# Tuning the distance to the site's neighbours of Hf2CN (R-3m) by share of Hf replaced by Ti

The aim was to find the share of Hf replaced by Ti at which Hf2CN (R-3m) attained a distance to the site's neighbours of 2.2737 Å within 0.0040 Å. Calculations were performed with PBEsol in VASP. Only the settings 0, 7.14, 12.5 and 25 % were available for the calculations.

A first calculation was performed at 12.5 % and yielded 2.2378 Å.

The result fell short of the target. Since one run could not indicate the direction, a further run followed at 25 %, which gave 2.1969 Å.

A straight line through the last two runs reached the target at about 1.5 %. The nearest available setting, 0 %, gave 2.2759 Å.

This value fell within the tolerance, so the search was concluded after three runs.

All runs described above are listed below in the order in which they were carried out.

| share replaced (%) | mean distance to neighbours (Å) |
|---|---|
| 12.5 | 2.2378 |
| 25 | 2.1969 |
| 0 | 2.2759 |